**Which of the crystals that contain aluminium has the desired formation energy?**

Calculations with N12 in VASP are used to identify which of 12 crystals that contain aluminium reaches a formation energy of -1.2689 eV/atom, within 0.0400 eV/atom. The candidates are treated one at a time.

Previous calculations have established the mean nearest-neighbour distance of all the candidates, which are summarised in the table below.

| candidate | structure | mean nearest-neighbour distance (Å) |
|---|---|---|
| Al4CuIr5 | P4/mmm | 2.546 |
| AlCd2AgSe4 | I-42m | 2.484 |
| Ti5Al4Cu | P4/mmm | 2.764 |
| Sc3Al3Ga2Ni | P-62m | 2.602 |
| Al3SbAs2 | Imm2 | 2.469 |
| AlN | wurtzite | 1.869 |
| Sc3Al3Ga2Pt | P-62m | 2.648 |
| AlN | R3m | 1.870 |
| Sc3Al3Ga2Ir | P-62m | 2.641 |
| AlGaAu2O4 | R-3m | 1.986 |
| AlInAu2O4 | R-3m | 2.043 |
| Al3As2P | Imm2 | 2.375 |

Previous results for crystals that contain aluminium reveal that the mean nearest-neighbour distance and the formation energy tend to rise together, those with a larger mean nearest-neighbour distance mostly having a higher formation energy. This helps to narrow the search. The first candidate is Sc3Al3Ga2Ni, whose formation energy comes out as -0.7471 eV/atom. Too high, then. Moving to a smaller mean nearest-neighbour distance leads to Al3As2P (2.375 Å), for which the calculation returns -0.3871 eV/atom. With Al3As2P, the value moved in the wrong direction, a reminder that the mean nearest-neighbour distance is only a rough guide. The search proceeds. Since the value is too high, the next candidate should have a smaller mean nearest-neighbour distance. AlN (wurtzite), with 1.869 Å, gives -1.2663 eV/atom. This is the crystal the search was meant to find, and it took three runs to reach it.